# Finding a target effective electron mass among crystals that contain indium

My aim was to find a crystal among 11 crystals that contain indium with an effective electron mass of 0.27 mₑ, allowing a deviation of 0.01 mₑ. Each candidate was calculated separately with rSCAN in VASP. Before these calculations, I had relaxed the crystal structures with r2SCAN.

I started from earlier calculations of the band gap, which I collected for all candidates in this table:

```
candidate    structure  band gap (eV)
Sc5InN6           C2/m          0.789
ScGa2InO6           R3          3.442
Al4GaInN6           Cm          2.813
ScAl2InO6           R3          4.113
LuTa2InO8           P2          4.185
Al2In3As3P2        R3m          1.036
AlInAg2Te4         I-4          1.024
In2AsP           I-42d          0.511
KInBr2           P-3m1          3.056
ScAl2In3N6          C2          2.139
Y3In2N5           Immm          1.266
```

My choice was guided by a trend in earlier results for crystals that contain indium: those with a larger band gap mostly also have a larger effective electron mass.

1. For AlInAg2Te4, the first candidate, I got an effective electron mass of 0.10 mₑ.
2. Because the result was too low, I looked for a larger band gap and chose Y3In2N5 at 1.266 eV. I got 0.18 mₑ.
3. Since the result was below the target, I moved to a larger band gap and tried Al4GaInN6 (2.813 eV), which gave 0.27 mₑ.

So this is the crystal I was searching for, and I stopped at this point.